Matching a target minimum direct gap within a set of crystals of three elements

Using HSE06 in the unnamed plane-wave code, we work through 13 crystals of three elements, one at a time, in search of a minimum direct gap of 0.5 eV within 0.1 eV.

The table below collects the volume per atom of every candidate from earlier calculations.

```
candidate  structure  volume per atom (Å³)
CdGeN2        Pna2_1                13.062
InCuSe2        I-42d                24.887
CdGeAs2        I-42d                25.332
Cu2SiS3       Cmc2_1                17.857
SnPb3Se4        C2/m                28.856
Ge2As2O       Cmc2_1                21.991
Hf2GeN4        I-42d                12.699
Cd2SnO4         Pbam                12.666
LaAgO2          R-3m                19.426
CaPbO3           R-3                14.351
Ru4Si3Ge          R3                13.150
CaNiO2          Cmcm                12.548
Sr2NF          Fd-3m                18.931
```

Among crystals of three elements, a larger volume per atom mostly goes with a smaller minimum direct gap, according to earlier results. The search uses this to pick the next candidate.

We begin with Ru4Si3Ge, which gives 0.8 eV.

Since the result is too high, the next candidate has a larger volume per atom. We choose CaPbO3 (14.351 Å³) and obtain 3.2 eV.

The rule of thumb fails for CaPbO3, whose result moves away from the target. Other factors besides the volume per atom play a part. To bring the result down, we take a crystal with a larger volume per atom, namely CdGeAs2 at 25.332 Å³. Its result is 0.5 eV.

This crystal is the one the search looks for, so it ends here.